Screening crystals of four elements for a target formation energy

This search goes through 11 crystals of four elements to find one with a formation energy of -0.932 eV/atom within 0.090 eV/atom. The calculations use PBE in CP2K, one crystal at a time. For each candidate, the volume per atom is already known from previous calculations. The values are:

```
candidate	structure	volume per atom (Å³)
Pt2Ir2Si3Ge	Pm	15.299
CaHfMoO6	F-43m	13.907
ZrTi2VSi4	Pmmm	15.129
TiAlCoAg	P4mm	14.614
In4SbAs2P	Cm	30.716
CdHg2Te2Se	P3m1	34.967
TaAl2SbO8	P2	10.404
Zr2HfNbSe8	Pmm2	23.708
KScSn2O6	Amm2	14.072
LiMgOs2O6	R32	10.373
SrLiIn3P4	P-43m	26.988
```

The choice of candidates is guided by earlier results for crystals of four elements, in which a larger volume per atom mostly came with a higher formation energy.

For In4SbAs2P, the first crystal calculated, the result is -0.196 eV/atom.

The result lies above the target. We therefore move to a smaller volume per atom and calculate Zr2HfNbSe8 (23.708 Å³), which yields -0.896 eV/atom.

The search is complete after two runs, with this crystal as the result.